Problem: 12 crystals that contain oxygen are candidates for a minimum direct gap of 8.522 eV, within 0.200 eV. We calculate them one by one with PBE0@PBE in GPAW. Before these calculations, the crystal structures were relaxed with PBE. Known beforehand is the mean atomic mass of every candidate:

| candidate | structure | mean atomic mass (u) |
|---|---|---|
| Pb6Te5O | C2/m | 158 |
| HfZnO3 | R3c | 58 |
| AlH3O3 | P2_12_12_1 | 11 |
| SiO2 | P6_322 | 20 |
| LiYZr2O6 | Amm2 | 37 |
| Sr2SeO | R-3m | 68 |
| Al3As2PO12 | C2 | 25 |
| LiTaO3 | R3c | 47 |
| Mg2Se3C2O3 | C2 | 36 |
| Li2TaNbO6 | R-3 | 38 |
| LaAlO3 | R-3c | 43 |
| CaBe3O4 | P-62c | 16 |

Earlier results for crystals that contain oxygen show that a higher mean atomic mass mostly goes with a smaller minimum direct gap. This guides the choice.

1. We start with Al3As2PO12: 6.907 eV.
2. To bring the value up, we choose a lower mean atomic mass. CaBe3O4 has 16 u and gives 6.202 eV.
3. The value for CaBe3O4 is further off than before, against the rule of thumb. Mean atomic mass is not all that matters, and the search continues. Since the value is too low, AlH3O3 follows, its mean atomic mass being lower at 11 u. It yields 8.382 eV.

The search ends here: this crystal is the one sought, after three runs.